Exercise: search 9 crystals of space group P-4m2 for a mean nearest-neighbour distance of 2.06 Å. The tolerance is 0.02 Å. We calculate one candidate at a time with optB88-vdW in SIESTA. The mean atomic mass of each candidate is already known. It is listed below.

<table>
<tr><th>candidate</th><th>mean atomic mass (u)</th></tr>
<tr><td>Ga2SbAs</td><td>84.0</td></tr>
<tr><td>SiGe2Sn</td><td>73.0</td></tr>
<tr><td>NbInO4</td><td>45.3</td></tr>
<tr><td>Mn3SnN</td><td>59.5</td></tr>
<tr><td>In2AsP</td><td>83.9</td></tr>
<tr><td>ZnCdO2</td><td>52.4</td></tr>
<tr><td>HfTiO4</td><td>48.4</td></tr>
<tr><td>Ga2AsP</td><td>61.3</td></tr>
<tr><td>GaInP2</td><td>61.6</td></tr>
</table>

We can use a trend found in earlier results for crystals of space group P-4m2. In these crystals, the mean nearest-neighbour distance is mostly larger where the mean atomic mass is higher. That guides our choice. Step 1: calculate Ga2AsP. The result is 2.44 Å. Too high. Next comes NbInO4, with a lower mean atomic mass of 45.3 u. It yields 2.05 Å. This is within the tolerance. So this crystal is the one we were looking for.